Sought here is the biaxial strain in the (001) plane that gives TiSiO4 (I-4) a mean nearest-neighbour distance of 1.6362 Å within 0.0004 Å. The values come from rigid-ion Morse in LAMMPS. Sampling is restricted to -1, 0, +1 and +2 %, with nothing in between.

First run: 0 %, giving 1.6394 Å.

The value so far is too high. Since stretching a crystal usually moves its atoms apart, the next run moves to -1 %, which gives 1.6364 Å. This falls within the tolerance, so the search for 1.6362 Å ends with two runs.